## Searching films with (100) faces for a wanted electron affinity

Which of 12 films with (100) faces has an electron affinity of 3.50 eV, within 0.10 eV? We calculate the electron affinity with LDA in SIESTA, one candidate at a time. Before these calculations, the structures had been relaxed with PBEsol.

From earlier calculations, the band gap of each candidate is known:

| candidate | crystal structure | film | band gap (eV) |
|---|---|---|---|
| WO3(100) | P4/ncc | 7.9 Å | 1.760 |
| CsHF2(100) | I4/mcm | 6.1 Å | 6.769 |
| AlGaInAs3(100) | Imm2 | 10.3 Å | 0.673 |
| Ag2Se(100) | P2_12_12_1 | 4.5 Å | 1.383 |
| Ga3AsN2(100) | Imm2 | 3.4 Å | 2.450 |
| K2PtH4(100) | I4/mmm | 8.5 Å | 2.512 |
| YAlO3(100) | Pnma | 8.0 Å | 3.486 |
| LiMnPO4(100) | I-4 | 4.8 Å | 1.936 |
| MgGeN2(100) | Pna2_1 | 13.7 Å | 1.424 |
| Zr3S2O4(100) | – | 8 Å, S at the surface | 1.212 |
| SiO2(100) | Pna2_1 | 10.2 Å | 2.279 |
| AlNO4(100) | P2_1 | 11.6 Å | 1.648 |

We use a trend from earlier results. In films with (100) faces, the electron affinity is mostly smaller when the band gap is larger.

1. The first candidate is K2PtH4(100). Its electron affinity comes out at 2.47 eV.
2. Below the target. Next candidate: MgGeN2(100), with a smaller band gap of 1.424 eV. Result: 3.51 eV.

The result is within the tolerance of the target. We have found the crystal.